## Selecting from crystals that contain molybdenum by target formation energy

Calculations with r2SCAN+D3(BJ) in GPAW 26.7.0 are run on one candidate at a time to find which of 10 crystals that contain molybdenum has a formation energy of -0.699 eV/atom, within 0.030 eV/atom.

Earlier calculations give the following mean nearest-neighbour distance for each candidate.

```
candidate	mean nearest-neighbour distance (Å)
TiMoS4 (Cm)	2.401
W2Mo2TeSe3S4 (Pm)	2.459
WMoS4 (P-6m2)	2.402
TiMoS4 (P-6m2)	2.414
ReMo3Te4S4 (Pm)	2.516
MoS2 (R3m)	2.400
NbW2MoS8 (Pmm2)	2.411
CdMoTeO6 (P-42_1m)	1.852
MoSnS4 (P-6m2)	2.497
NbMoTe2Se2 (P3m1)	2.628
```

In crystals that contain molybdenum, as earlier results show, a higher formation energy mostly accompanies a larger mean nearest-neighbour distance. The search uses this as a guide.

A first calculation, for W2Mo2TeSe3S4, gives -0.802 eV/atom. The result falls short, so a larger mean nearest-neighbour distance is tried: ReMo3Te4S4, at 2.516 Å, gives -0.507 eV/atom. The straight line through the two latest results meets the target at a mean nearest-neighbour distance near 2.479 Å. The next candidate, MoSnS4 (2.497 Å), returns -0.575 eV/atom. Search closed without a match. On the results so far and the rule guiding the search, the wanted crystal should have a mean nearest-neighbour distance between 2.459 Å and 2.497 Å, but none of the untried candidates falls within that range. The nearest result was that of W2Mo2TeSe3S4, at -0.802 eV/atom.